# Screening crystals of space group P4/m by elastic constant C44

Task: among 9 crystals of space group P4/m, find one with an elastic constant C44 of 57.24 GPa to within 3.00 GPa. Candidates are calculated one after another with PET-OMAD-S in UPET. The table below gives the formation energy of each candidate, taken from earlier calculations.

| candidate | formation energy (eV/atom) |
|---|---|
| Y4Pd4SiBi | -0.8709 |
| SrScB4C4 | -0.3116 |
| Cs2GeSnI6 | -1.0304 |
| SrTiB4C4 | -0.1439 |
| Y4GaPd4Bi | -0.8904 |
| Y4InPd4Bi | -0.9078 |
| Cs2SnPbI6 | -1.1163 |
| SrHfB4C4 | -0.2393 |
| SrZrB4C4 | -0.2852 |

The choice is guided by earlier results for crystals of space group P4/m, where a higher formation energy mostly came with a higher elastic constant C44.

Y4Pd4SiBi goes first and gives 35.85 GPa.

Below target. Next is SrScB4C4, with a higher formation energy (-0.3116 eV/atom). Result: 57.07 GPa.

This is the crystal we were looking for, found after two runs.